## Which of the crystals that contain germanium reaches the wanted minimum direct gap?

This report follows a search among 11 crystals that contain germanium. The target is a minimum direct gap of 2.7 eV within 0.2 eV, and we calculate each candidate with rSCAN in GPAW. A relaxation with PBEsol provides the crystal structures for these calculations.

We already know the mean atomic mass of all candidates, as the following table shows.

```
candidate,mean atomic mass (u)
SiGe (Pmma),50.36
Si3Ge2SnN8 (C2),32.88
CsGeBr3 (R3m),89.05
HfSiGeO6 (P2),41.69
Si3Ge5 (P3m1),55.93
Si3GeC4 (P3m1),25.62
Cd2SiGeO6 (R3),42.15
SiGeSn2O8 (Cmm2),38.84
GeO2 (I4_1/amd),34.88
ZrSiGeO6 (P2),31.99
GeO2 (P4_12_12),34.88
```

Among crystals that contain germanium, a higher mean atomic mass mostly goes with a smaller minimum direct gap, according to earlier results. The search uses this to pick candidates.

The search begins with SiGe. Its minimum direct gap is 0.8 eV.

The result is too low, so we move to a crystal with a lower mean atomic mass: ZrSiGeO6, with 31.99 u. It gives 5.3 eV.

A linear estimate from the last two results suggests a mean atomic mass of roughly 42.60 u. The closest remaining candidate is Cd2SiGeO6, with 42.15 u, whose calculation yielded 2.8 eV.

This crystal meets the criterion, and the search closes.